To find the pressure at which the density of Ni2Cu3AgSn2 (Amm2) is 9.7 g/cm³, within 0.1 g/cm³, I ran a series of calculations with PBE in VASP. I should add that I can only run the calculations at 0, 4, 8, 12 and 16 GPa and at nothing in between.

I started at 0 GPa and got 9.2 g/cm³. Since the value was too low and pressure raises the density, the sensible next step was 8 GPa. It gave 9.7 g/cm³. Since this lies within the tolerance, the search was complete after two runs.